The Fermi velocity across crystals of space group P-6m2: finding a match to a target

We have 10 crystals of space group P-6m2 and want one with a Fermi velocity of 4.86 ×10⁵ m/s, give or take 0.20 ×10⁵ m/s. The Fermi velocity is obtained from r2SCAN calculations in VASP, for one candidate after another. The crystal structures had been relaxed beforehand with a different method, PBE. The table below gives the known mean atomic mass of each candidate.

| candidate | mean atomic mass (u) |
|---|---|
| InAu2Sb | 157.6 |
| Cd2BiCl | 117.3 |
| LaGaGe | 93.8 |
| BaPtSb | 151.4 |
| ZrNbN2 | 53.0 |
| GaIr2Sn | 143.2 |
| Ni2CuPt | 94.0 |
| Ni2CuRu | 70.5 |
| Cu2BiSb | 114.5 |
| Mn2BiSb | 110.2 |

In earlier results for crystals of space group P-6m2, candidates with a higher mean atomic mass have mostly had a higher Fermi velocity, which points the search in a useful direction.

We calculate GaIr2Sn first and obtain 5.75 ×10⁵ m/s. The result lies above the target. We therefore move to Cd2BiCl, with a lower mean atomic mass of 117.3 u, and obtain 4.73 ×10⁵ m/s. That matches 4.86 ×10⁵ m/s within the tolerance, so this crystal is the one sought, found after two runs.